### Exercise: screening crystals that contain titanium by formation energy

Among 10 crystals that contain titanium, one with a formation energy of −2.1922 eV/atom, within 0.0800 eV/atom, is to be found. Candidates are calculated one by one with PBEsol in VASP.

The table below lists the mean nearest-neighbour distance for each candidate, taken from earlier calculations.

| candidate | structure | mean nearest-neighbour distance (Å) |
|---|---|---|
| TiSnO4 | I4_1/a | 1.8976 |
| Ti3Pt3Si2Ge | P-6 | 2.4958 |
| TiSeSN2 | I-4m2 | 2.0692 |
| TiSn3Se4S4 | R3m | 2.5389 |
| TiSiPb2O6 | P4/mmm | 2.0145 |
| HfTi5C2N2 | C2 | 2.0952 |
| TiTaRe2 | Pmmm | 2.6798 |
| CsTi2PC | P4mm | 2.3727 |
| TiNi | P2_1/m | 2.5092 |
| TiNbSi4 | Pmma | 2.4991 |

For crystals that contain titanium, earlier results suggest that the formation energy tends to be higher when the mean nearest-neighbour distance is larger. We let this guide the search.

For the first candidate, Ti3Pt3Si2Ge, we obtain a formation energy of −0.9653 eV/atom. Too high. We therefore choose HfTi5C2N2, whose mean nearest-neighbour distance is smaller (2.0952 Å), and find −1.1822 eV/atom. Since the value is too high, we look for a smaller mean nearest-neighbour distance. TiSnO4, at 1.8976 Å, gives −2.3401 eV/atom. A straight line through the last two results puts the target at a mean nearest-neighbour distance of about 1.9228 Å. Of the remaining crystals, TiSiPb2O6 comes nearest (2.0145 Å), and it gives −2.1910 eV/atom. TiSiPb2O6 meets the target with −2.1910 eV/atom, after four runs.